The target was an elastic constant C12 of 5 GPa, within 1 GPa, among 10 crystals that contain caesium. Each candidate was calculated separately with PBEsol in CP2K 2026.2. Earlier calculations had already given the volume per atom of every candidate. These values were as follows.

```
candidate,structure,volume per atom (Å³)
CsKIBr,P4mm,47.5
CsSrBr3,cubic perovskite,41.5
CsNbO3,P4mm,18.0
CsPbI3,cubic perovskite,50.3
CsLiSe,P4/nmm,28.9
CsCaBr3,cubic perovskite,36.3
CsSnBr3,cubic perovskite,39.8
CsMo2BiO8,P-3m1,22.4
CsNaF2,R-3m,19.1
CsPbCl3,cubic perovskite,36.4
```

Earlier results for crystals that contain caesium had shown that those with a larger volume per atom mostly had a lower elastic constant C12. This guided the choice of candidates.

First, CsNbO3 was calculated, giving 94 GPa. The result exceeded the target, and CsPbI3, whose volume per atom was 50.3 Å³, was chosen for its larger volume per atom. It gave 4 GPa. This was the crystal that had been looked for, and the search ended.